We seek the pressure at which CdBr2 (R-3m) attains a volume per atom of 27.087 Å³, within 0.200 Å³, using PBE+D3(BJ) calculations in CP2K. Calculations are, however, available only at 0, 1, 2 and 4 GPa, so the answer must be drawn from these settings alone.

The first run, at 0 GPa, gives 29.312 Å³.

2 GPa is the setting taken next. The reasoning is straightforward: the value is at present too high, and pressure lowers the volume per atom. At 2 GPa the calculation gives 27.183 Å³. This falls within the tolerance, and the search concludes after two runs.